Target change in volume per atom for BaAl2SnO6 (R32): search over pressure

The pressure is sought at which BaAl2SnO6 (R32) has a change in volume per atom of -2.1 %, to within 0.1 %. The change in volume per atom is calculated with MACE-MPA-0 using MACE. Calculations are available only at the following settings: 1.5, 3, 4.5 and 6 GPa.

The first run, at 1.5 GPa, gives -1.1 %. The first run used the extreme setting at one end of the available range, and its value was already too high. Only settings on one side of it could therefore bring the value down, and the next run used 3 GPa, which gave -2.1 %. This is within the tolerance, and the search was stopped after two runs.